# Minimum direct gap of GaInN2 (R-3m) as a function of pressure, and where it meets the target

Using optB88-vdW in SIESTA 5.4.2, I looked for the pressure that brings the minimum direct gap of GaInN2 (R-3m) to 0.470 eV, to within 0.020 eV. I should say that runs are possible at 0, 4, 8 and 16 GPa and at nothing in between.

The first setting tried was 0 GPa, and it gave 0.281 eV. Next comes 4 GPa, with a result of 0.367 eV. The reason for this choice is that the first run, at an end of the available settings, gave a value that was too low, which leaves only one side open. Going by a straight line through the last two points, the target should be reached near 8.8 GPa. The nearest available setting, 8 GPa, gave 0.458 eV. That meets the target within the tolerance, so there was no need to go further. In all, the search used three runs.